The share of Si replaced by Ge at which the volume per atom of Pd2Si (P-62m) reaches 15.40 Å³ within 0.05 Å³ is sought. It is determined by PBE calculations with GPAW 26.7.0. Results can be obtained at 0, 33.3, 66.7 and 100 % and at no intermediate or additional settings.

The calculation at 66.7 % yields 15.18 Å³.

This is too low, and the direction is not yet known, so a second run is made at 100 %. It gives 15.39 Å³. Since the target is reached within the tolerance, the search is complete.